### Which of the films with (100) faces that contain arsenic reaches a target work function

The question is which of 11 films with (100) faces that contain arsenic has a work function of 3.47 eV, to within 0.07 eV. We answer it with PBEsol calculations in VASP, one candidate at a time. The table below lists the mean nearest-neighbour distance of each candidate from earlier calculations.

| candidate | crystal structure | film | mean nearest-neighbour distance (Å) |
|---|---|---|---|
| VMnAs(100) | P4/nmm | 8.9 Å | 2.4214 |
| RuAs2(100) | Pnnm | 10.9 Å | 2.3934 |
| TaAsP(100) | C2/m | 11.9 Å | 2.5437 |
| CeNi2As2(100) | I4/mmm | 8.0 Å | 2.4222 |
| RbZrFeAs2(100) | I-4m2 | 8.4 Å | 2.6568 |
| SrPd2As2(100) | I4/mmm | 6.5 Å | 2.6056 |
| CsZr2As2(100) | I4/mmm | 4.5 Å | 2.8118 |
| CaPd2SiAs(100) | – | 9 Å, Si at the surface | 2.5457 |
| MnCoAs(100) | Pmm2 | 5.3 Å | 2.3498 |
| Sr4As2O(100) | I4/mmm | 7.2 Å | 2.7267 |
| Cu2As(100) | P4/nmm | 3.7 Å | 2.4270 |

For films with (100) faces that contain arsenic, earlier results link a larger mean nearest-neighbour distance to a smaller work function in most cases, which directs the search. We start with CeNi2As2(100), whose work function comes out at 4.14 eV. This is too high, so we turn to a crystal with a larger mean nearest-neighbour distance: CaPd2SiAs(100), with 2.5457 Å, gives 4.13 eV. To bring the value down, we select Sr4As2O(100), whose mean nearest-neighbour distance of 2.7267 Å is larger, and obtain 2.96 eV. The last two results place the target at a mean nearest-neighbour distance of about 2.6478 Å on a straight line. Nearest among the remaining crystals is RbZrFeAs2(100) (2.6568 Å), which gave 3.48 eV. This crystal meets the requirement, and no further candidates need checking.